## Searching crystals that contain aluminium for a wanted minimum direct gap

Among 13 crystals that contain aluminium, the aim is one with a minimum direct gap of 0.7 eV, within 0.1 eV. Candidates are calculated one after another with PBE in the unnamed plane-wave code.

Earlier calculations already give the mean nearest-neighbour distance of every candidate. They are listed below.

```
candidate           mean nearest-neighbour distance (Å)
GaAl3N4 (P-43m)                                  1.9148
La2YAlO6 (P4/mmm)                                2.1262
ScAl2InCd2O8 (Pm)                                2.0019
Al5AsP4 (R3m)                                    2.3917
AlGa3As2P2 (Cm)                                  2.4110
AlN (WC type)                                    2.0864
YAl6InO12 (P1)                                   1.8366
LaScAlBiO6 (R3)                                  2.0695
ScAlIn2N4 (P-42m)                                2.0181
GaAlAs2 (R3m)                                    2.4823
ScAl3N4 (Pm-3m)                                  2.1079
Lu4NbAlO10 (Cc)                                  1.9388
Al2P3H3O9 (P6_3/m)                               1.5261
```

In earlier results for crystals that contain aluminium, the minimum direct gap was mostly smaller where the mean nearest-neighbour distance was larger. I took this as the guide for the search.

1. Al5AsP4 comes first. The calculation gives 2.3 eV.
2. The result is above the target, so I took GaAlAs2, with a larger mean nearest-neighbour distance of 2.4823 Å. It gives 0.7 eV.

This is the crystal in question. The search is finished after two runs.